**Search among crystals that contain tellurium for a target density**

Search over 14 crystals that contain tellurium for a density of 9.10 g/cm³, to within 0.10 g/cm³. Calculations: PBE+D3(BJ) in the unnamed plane-wave code, one crystal at a time.

The table gives the mean atomic mass of every candidate, already known before the search.

<table>
<tr><th>candidate</th><th>mean atomic mass (u)</th></tr>
<tr><td>PbTe (rock salt)</td><td>167.40</td></tr>
<tr><td>SnSb2Te4 (R-3m)</td><td>124.66</td></tr>
<tr><td>SnTe2 (P6_3mc)</td><td>124.64</td></tr>
<tr><td>Al2Te2O (P-3m1)</td><td>65.03</td></tr>
<tr><td>SnTe (P4/mmm)</td><td>123.16</td></tr>
<tr><td>CdTe (rock salt)</td><td>120.00</td></tr>
<tr><td>SrTe (rock salt)</td><td>107.61</td></tr>
<tr><td>BeTe (Pmmn)</td><td>68.31</td></tr>
<tr><td>MoTe2 (Pmn2_1)</td><td>117.05</td></tr>
<tr><td>YTe (WC type)</td><td>108.25</td></tr>
<tr><td>Sn8TeSe7 (Pm)</td><td>101.88</td></tr>
<tr><td>Tl2Te2O (P-3m1)</td><td>135.99</td></tr>
<tr><td>GeSb2Te4 (I-4m2)</td><td>118.08</td></tr>
<tr><td>MoTe2 (P6_3/mmc)</td><td>117.05</td></tr>
</table>

Past results for crystals that contain tellurium: where the mean atomic mass is higher, the density is mostly higher too. Choosing candidates on that basis.

First candidate: MoTe2 (P6_3/mmc), density 8.04 g/cm³.

Since the last result is too low, tried Tl2Te2O (a higher mean atomic mass, 135.99 u) and got 9.12 g/cm³.

Tl2Te2O meets the target with 9.12 g/cm³, after two runs.